Determination of the pressure at which InCu3Ag2Sn2 (Pm) attains a target lattice parameter b

The pressure at which the lattice parameter b of InCu3Ag2Sn2 (Pm) reaches 4.187 Å, within 0.004 Å, was sought by calculations at the r2SCAN level with GPAW. Runs are available at 0, 1.5, 3 and 4.5 GPa only.

The first run, at 0 GPa, gave 4.195 Å. A value that is too high has been obtained up to this point. Since pressure usually shortens the lattice parameters, the setting 3 GPa is selected next, and the result is 4.153 Å. The runs at 0 GPa and 3 GPa lie on either side of the target. Accordingly, 1.5 GPa was tried next, yielding 4.173 Å. No setting is found that meets the tolerance. The results for the neighbouring settings 0 GPa and 1.5 GPa enclose the target of 4.187 Å without reaching it closely enough. The best result, 4.195 Å, is recorded for 0 GPa. Linear interpolation gives about 0.5 GPa as the point where the target would be met.